We screen 12 crystals of space group R3m for an effective hole mass of 1.00 mₑ, allowing 0.03 mₑ, with sequential PBE calculations in VASP. Before computing these values, we optimize the structures with PBEsol. Earlier calculations provide the minimum direct gap of each candidate, listed in the following table.

| candidate | minimum direct gap (eV) |
|---|---|
| ZrHf2N4 | 0.9 |
| ScB4N5 | 2.1 |
| AgBiTeSe | 0.9 |
| Cs2ZrI3Cl3 | 2.1 |
| Al4GaSbAs4 | 0.7 |
| Si7Ge | 1.3 |
| TiSnPb2O6 | 2.7 |
| ZrHfSn2O6 | 2.8 |
| Zn5Se2S3 | 1.6 |
| CuAgBr2 | 0.5 |
| AlB4N5 | 3.9 |
| GaBP2 | 1.2 |

For crystals of space group R3m, a larger minimum direct gap mostly goes with a larger effective hole mass in earlier results. We use this trend to choose the next candidate. The search begins with Al4GaSbAs4, which yields 0.19 mₑ. The value falls short of the target. We therefore choose AlB4N5, whose minimum direct gap is larger at 3.9 eV, and obtain 0.99 mₑ. The crystal thus meets the target of 1.00 mₑ, and no further candidate is needed.